# Finding the thickness of a film with (001) faces that gives Pt2Mo (Immm) the wanted density of states near the Fermi level

Task: find the thickness of a film with (001) faces at which the density of states near the Fermi level of Pt2Mo (Immm) reaches 0.75 states/eV per atom, within 0.03 states/eV per atom. We answer this with PBEsol calculations in VASP. Only the settings 4.1, 8.3, 12.4 and 16.5 Å can be used for the runs.

At 4.1 Å, the first run gives 1.94 states/eV per atom. The first run used the setting at one end of the range, and its value is too high. Only settings on one side are left. The next run uses 12.4 Å. It gives 0.83 states/eV per atom. The last step went the right way, but not far enough. We go further, to 16.5 Å. This gives 0.75 states/eV per atom. This lies within the tolerance. The search took three runs.